I wanted to find the pressure at which AlAs (zinc blende) has a minimum direct gap of 2.08 eV (tolerance 0.04 eV), so I ran Quantum ESPRESSO with PBE+D3(BJ) at several settings. The settings available to me are 0, 2, 4 and 6 GPa, and nothing in between.

My first run, at 0 GPa, gave 1.99 eV. The value from my first run was too low, and that run had used the last setting available in that direction. That left one side only, so I tried 4 GPa and got 2.39 eV.

With 0 GPa and 4 GPa on either side of the target, the next run was at 2 GPa. It gave 2.20 eV. I could not find a setting within the tolerance. The target, 2.08 eV, lies between what I got for 0 GPa and for 2 GPa, which are next to each other in the list. 0 GPa is closer, with 1.99 eV, and linear interpolation suggests the target would be reached near 0.9 GPa.